## Adjusting pressure to reach a target mean nearest-neighbour distance in BaSc2SnO6 (R32)

At which pressure does BaSc2SnO6 (R32) have a mean nearest-neighbour distance of 2.0321 Å, to within 0.0020 Å? Calculations with PBEsol in VASP are used to answer this. The available settings are 0, 4, 8, 12 and 16 GPa, and runs at settings in between are not possible.

Starting at 0 GPa, the calculation gives 2.0501 Å.

So far the result is too high. It is known that pressure usually brings the atoms closer together. Following this, the search moves to 8 GPa and obtains 2.0326 Å.

This lies within the tolerance, so the search ends here.